Screening crystals that contain cobalt for a given Debye temperature

A Debye temperature of 469.68 K, within 5.00 K, is sought among 10 crystals that contain cobalt. Candidates are calculated one after another with PET-OMat-S in UPET.

The following table shows the volume per atom for each candidate, taken from earlier calculations.

| candidate | volume per atom (Å³) |
|---|---|
| Al8CoNiPt2Ru4 (I4/mmm) | 13.431 |
| Co3Ni3Pt (R3m) | 11.760 |
| FeCo2Pd (P4/mmm) | 12.339 |
| TbCoAgB2 (I-4m2) | 12.876 |
| HfCo6SiGe5 (P6mm) | 13.002 |
| CoCuPt (P3m1) | 13.113 |
| FeCo8Se6S2 (I4/mmm) | 15.597 |
| CrCoB2 (Amm2) | 8.162 |
| Fe2Co3Ni3 (Pmmm) | 10.997 |
| AlCoIr2 (P3m1) | 13.529 |

In crystals that contain cobalt, the volume per atom and the Debye temperature mostly move in opposite directions, as earlier results show. Those with a larger volume per atom thus tend to have a lower Debye temperature. This guided the search.

The search starts with FeCo8Se6S2. The result is 345.75 K. The value is too low. The search moves to a smaller volume per atom. AlCoIr2, with 13.529 Å³, gives 413.81 K. A linear estimate from the last two results gives a volume per atom of about 11.831 Å³. The closest remaining crystal is Co3Ni3Pt, at 11.760 Å³. Its result is 431.11 K. This falls short of the target. Fe2Co3Ni3 is chosen next, since its volume per atom of 10.997 Å³ is smaller. The result is 472.36 K. This is the crystal that was looked for. No further crystals were checked.